For Ga3AlN4 (P3m1), the minimum direct gap should come to 2.386 eV, within 0.020 eV. Calculations with PBEsol in VASP 6.6.1 determine the biaxial strain in the (10-10) plane needed. Calculations are available only at the following settings: -2.4, -1.2, 0, +1.2 and +2.4 %.

The first run, at 0 %, gives 2.308 eV.

Since the result is too low and one run cannot tell the direction, a second run follows at −1.2 %. It gives 2.385 eV.

This lies within the tolerance of the target, so the search ends after two runs.